I wanted to find the biaxial strain in the (001) plane at which Si11Sn (C222) had a volume per atom of 16.99 Å³, to within 0.04 Å³, and ran GFN1-xTB calculations in tblite to find it. Runs were possible at -1.5, -0.75, 0, +0.75 and +1.5 % and at no other settings.

I started at +1.5 %, which gave 17.58 Å³. With the result too high, I used the fact that stretching a crystal usually gives it more volume to pick the side of the next step. 0 % gave 17.18 Å³. Drawing a straight line through the last two results put the target at roughly -0.71 %, so I ran the closest available setting, -0.75 %. It gave 16.98 Å³. The result was within the tolerance, which ended the search after three runs.